This section determines the biaxial strain in the (0001) plane at which the volume per atom of Ba2LaSbO6 (R-3) reaches 17.21 Å³, within 0.03 Å³, using PBE calculations in SIESTA 5.4.2. Runs can be carried out at -2, -1, 0, +1 and +2 %, and at no other setting.

The search begins at −1 %, where the result is 16.67 Å³. The value obtained so far is too low. Since stretching a crystal usually gives it more volume, the next run uses +1 %, which gives 17.01 Å³. The last two runs, joined by a straight line, point to roughly +2.2 %. At +2 %, the closest setting that can be used, the result is 17.23 Å³. The result therefore matches the target of 17.21 Å³ within the tolerance, and no further runs are needed.

The table below collects the runs described above in chronological order.

```json
[
  {"strain (%)": -1, "volume per atom (Å³)": 16.67},
  {"strain (%)": 1, "volume per atom (Å³)": 17.01},
  {"strain (%)": 2, "volume per atom (Å³)": 17.23}
]
```